Searching crystals that contain tungsten for a target elastic constant C33

The task is to find, among 11 crystals that contain tungsten, a crystal with an elastic constant C33 of 39.59 GPa, to within 0.80 GPa. Each candidate is calculated separately with optB88-vdW in CP2K 2026.2.

Earlier calculations give the formation energy for every candidate. These values are collected in the following table.

| candidate | structure | formation energy (eV/atom) |
|---|---|---|
| NbWSe2S2 | P3m1 | −0.9358 |
| NbWTe2Se2 | P3m1 | −0.4140 |
| WTeS | P6_3mc | −0.4407 |
| La2WS6 | R-3 | −1.5787 |
| WMoSe2S2 | P3m1 | −0.8403 |
| ZrWTe2S2 | P-6m2 | −0.6932 |
| WSnSe2S2 | P3m1 | −0.3386 |
| ReWSe2S2 | P-6m2 | −0.5368 |
| NbWMo2S8 | P-6m2 | −1.1452 |
| WMoTe2Se2 | P-6m2 | −0.3331 |
| WMo3Te8 | P-6m2 | −0.1245 |

Within crystals that contain tungsten, earlier results show that the elastic constant C33 is mostly lower when the formation energy is higher. Candidates are chosen with this in mind.

The search begins with La2WS6, which gives 92.84 GPa. Since the value is above the target, the next choice is WMo3Te8, whose formation energy is higher at −0.1245 eV/atom. The result is 40.27 GPa. This crystal meets the target of 39.59 GPa, and the search stops here.